## Mo2Se3S (Pmn2_1): setting the volume per atom by biaxial strain in the (001) plane

For Mo2Se3S (Pmn2_1), runs with rev-vdW-DF2 in Quantum ESPRESSO search for the biaxial strain in the (001) plane that brings the volume per atom to 19.64 Å³, within 0.04 Å³. At settings other than -2.4, -1.6, -0.8 and 0 %, no runs can be done.

With 0 % as the starting point, the value is 19.91 Å³.

It is known that stretching a crystal usually gives it more volume. With the current value too high, that points to −0.8 %, and the run there gives 19.67 Å³.

The target of 19.64 Å³ is met within the tolerance, and the search is complete after two runs.